Minimum optical phonon frequency as a selection criterion within crystals of space group P3m1

The aim is to find, among 8 crystals of space group P3m1, a crystal whose minimum optical phonon frequency is 25 cm⁻¹ to within 3 cm⁻¹. The minimum optical phonon frequency was computed with PBEsol in the unnamed plane-wave code, one candidate at a time.

The following table lists the volume per atom of each candidate, taken from earlier calculations.

```
candidate  volume per atom (Å³)
TiIn2Ag                    20.2
TiTaNb2N4                  10.2
AlGaBi2                    31.9
InNiAuSn                   19.2
Cd8Se3S5                   25.9
Al2RhIr                    14.3
HfWCN                      11.0
MgCdSe2                    27.1
```

The choice is guided by earlier results for crystals of space group P3m1: those with a larger volume per atom mostly have a lower minimum optical phonon frequency. A first calculation for TiTaNb2N4 gives 95 cm⁻¹. The value lies above the target. A crystal with a larger volume per atom is therefore next: Cd8Se3S5, whose volume per atom is 25.9 Å³. It gives 18 cm⁻¹. The result falls short of the target, which points to a crystal with a smaller volume per atom. For TiIn2Ag, with 20.2 Å³, the value is 26 cm⁻¹. This crystal is the one we were looking for, and the search ends here.